The search concerns Sr2ZrTiO6 (I4/m) and asks which biaxial strain in the (001) plane brings its volume per atom to 13.186 Å³, within 0.020 Å³. The answer is obtained from MACE-MPA-0 calculations in MACE. Calculations are available only at -0.75, 0, +0.75 and +1.5 %.

Initially, a run is made at 0 %. It returns 13.317 Å³. So far the result is too high. It is known that stretching a crystal usually gives it more volume. The search therefore moves to -0.75 %, and the result there is 13.186 Å³. The value is thus close enough to the target of 13.186 Å³, and the search concludes.